The task: find, among 12 crystals of space group I4/mmm, a crystal whose band gap equals 2.75 eV to within 0.20 eV. HSE06@PBE calculations in GPAW handle one candidate at a time. The calculations start from structures already relaxed with r2SCAN.

The candidates and their known mean atomic masses:

| candidate | mean atomic mass (u) |
|---|---|
| SiO2 | 20.03 |
| Cs2CdSnBr2Cl4 | 79.85 |
| ZrHf2O6 | 60.47 |
| K2MgCl4 | 34.90 |
| Sr2HfO4 | 59.68 |
| Ta2O5 | 63.13 |
| SrS2 | 50.58 |
| BaSr2Sn4PbO12 | 59.33 |
| CsAuI3 | 142.12 |
| Cs2HgO2 | 99.68 |
| Ag4WO4 | 75.48 |
| MgC2 | 16.11 |

Earlier results on crystals of space group I4/mmm guide the search. In that group, crystals whose mean atomic mass is higher mostly have a smaller band gap.

Cs2CdSnBr2Cl4 comes first. Its band gap is 2.24 eV. Since the value is too low, we choose Ag4WO4, with a lower mean atomic mass of 75.48 u, and obtain 1.17 eV. The rule of thumb fails for Ag4WO4: its result moves away from the target. The mean atomic mass is not all that counts, and the search continues. Since the value is too low, we choose SrS2, with a lower mean atomic mass of 50.58 u, and obtain 2.63 eV. That matches the target 2.75 eV within the tolerance, and the search stops at this crystal after three runs.